## Locating a target band gap among crystals of three elements

Among 13 crystals of three elements, the one with a band gap of 3.837 eV, within 0.200 eV, was sought. The band gap was calculated for one candidate at a time at the PBEsol0 level with VASP 6.6.1. All calculations were performed on geometries previously relaxed with PBEsol.

The following table gives the known mean atomic mass for each candidate.

<table>
<tr><th>candidate</th><th>mean atomic mass (u)</th></tr>
<tr><td>SiGeSn2 (R3m)</td><td>84.5</td></tr>
<tr><td>ScAlO3 (R3c)</td><td>24.0</td></tr>
<tr><td>Al2SbAs (P3m1)</td><td>62.7</td></tr>
<tr><td>SnPbO3 (P4mm)</td><td>74.8</td></tr>
<tr><td>Cd2TeSe (P3m1)</td><td>107.8</td></tr>
<tr><td>SiGeO4 (P2_1)</td><td>27.5</td></tr>
<tr><td>Li2CuCl3 (P-3m1)</td><td>30.6</td></tr>
<tr><td>SrTiO3 (cubic perovskite)</td><td>36.7</td></tr>
<tr><td>Cd5Te4S (R3m)</td><td>110.5</td></tr>
<tr><td>LiCuO2 (C2/m)</td><td>25.6</td></tr>
<tr><td>TaBiO4 (I4_1/a)</td><td>75.7</td></tr>
<tr><td>MgNi2O3 (P-3m1)</td><td>31.6</td></tr>
<tr><td>Na2Pd3Se4 (Fddd)</td><td>75.7</td></tr>
</table>

Candidates were selected with the help of earlier results for crystals of three elements, which show that a higher mean atomic mass mostly coincides with a smaller band gap. For Na2Pd3Se4, the first candidate, the band gap was calculated as 1.749 eV. Since the value fell short of the target, SrTiO3, with a lower mean atomic mass of 36.7 u, was calculated next, yielding 3.960 eV. With this value, the crystal sought was found, and no further candidates were examined.